### Finding the biaxial strain in the (0001) plane that gives Hf2Ti3C2N3 (R3m) the wanted in-plane stress

I wanted to find the biaxial strain in the (0001) plane at which Hf2Ti3C2N3 (R3m) had an in-plane stress of -13.298 GPa, to within 1.000 GPa, and ran PET-OMat-S calculations in UPET to find it. Runs were possible at -2.4, -1.2, +1.2 and +2.4 % and at no other settings.

The first run, at -1.2 %, gave -6.637 GPa.

The result so far was too high, and more stretching needs more tensile stress. That pointed to -2.4 % as the next setting, which gave -13.685 GPa.

The result was within the tolerance, which ended the search after two runs.

If one interpolates between the runs, -13.298 GPa exactly would fall at about -2.33 %.